**Identifying a crystal with a given formation energy among crystals that contain indium**

Using PBE+D3(BJ) in CP2K, we calculated the formation energy for one candidate at a time in order to find which of 15 crystals that contain indium reaches -0.370 eV/atom within 0.060 eV/atom. For each candidate the mean atomic mass is already available, and the values are listed below.

```
candidate	mean atomic mass (u)
In6SbAs5 (P3m1)	98.77
Li2InSb (P4/mmm)	62.62
InSb (P4/nmm)	118.29
In2SbAs (P-4m2)	106.58
KInTe2 (I4/mcm)	102.28
InBPN (R3m)	42.65
InSbTe3 (C2/m)	123.88
InB5PN5 (Cm)	22.49
GaIn2As3 (P3m1)	87.35
ZnIn4CdO8 (F-43m)	54.65
InBBiAs (R3m)	102.38
GaIn2AsP2 (P3m1)	72.71
K2AlInTe4 (I-42m)	91.30
Ga3InAs2P2 (Amm2)	66.97
AlInO3 (C2/m)	37.96
```

For crystals that contain indium, previous calculations indicate that those with a higher mean atomic mass mostly also have a higher formation energy, and the next candidate was chosen on this basis. The search started with InBBiAs, yielding 0.347 eV/atom. Since the value was too high, GaIn2AsP2 was calculated next, its mean atomic mass of 72.71 u being lower. The result was -0.242 eV/atom. Linear estimation from the two most recent results points to a mean atomic mass of about 66.26 u. Among the remaining crystals, Ga3InAs2P2, with 66.97 u, is closest and gave -0.306 eV/atom. The result lies above the target. The next candidate, Li2InSb, has a lower mean atomic mass (62.62 u) and gave -0.373 eV/atom. As the value lies within the tolerance, this is the crystal sought, found after four runs.